# Target band gap among crystals that contain nitrogen

Among 9 crystals that contain nitrogen, we look for one with a band gap of 1.003 eV within 0.090 eV. The band gap is calculated for one candidate at a time with optB88-vdW in SIESTA 5.4.2. Structure relaxation had been done separately with rev-vdW-DF2.

For all candidates, the mean atomic mass is known in advance, as listed below.

| candidate | mean atomic mass (u) |
|---|---|
| InB2N3 (P6_3/mmc) | 30 |
| Ga7InN8 (Cmm2) | 45 |
| Ga2InBN4 (P3m1) | 40 |
| Ga2PN (P-6m2) | 46 |
| Ga3B3Sb2N4 (P3m1) | 45 |
| AlGa2BN4 (P3m1) | 29 |
| AlB2N3 (P6_3/mmc) | 15 |
| ScGa2BN4 (P3m1) | 31 |
| Al2PN (P-6m2) | 25 |

We rely on a trend found in earlier results for crystals that contain nitrogen. A higher mean atomic mass there mostly comes with a smaller band gap. This trend informs which candidate to try. The search starts with ScGa2BN4, which gives 2.004 eV. The result is above the target. A higher mean atomic mass is chosen next: Ga2InBN4, with 40 u, which gives 0.972 eV. Ga2InBN4 meets the target with 0.972 eV after two runs.